Finding the biaxial strain in the (0001) plane that gives Ce2ZrO6 (P-3m1) a target density

At which biaxial strain in the (0001) plane does the density of Ce2ZrO6 (P-3m1) reach 6.62 g/cm³, within 0.01 g/cm³? Answered by PBE calculations in CP2K. Only -0.8, 0, +0.8 and +1.6 % are available as settings.

Beginning at 0 %: 6.72 g/cm³.
The value is too high. Since stretching a crystal usually lowers its density, the next setting is +1.6 %, which gives 6.62 g/cm³.
This is within tolerance, and the search ends after two runs.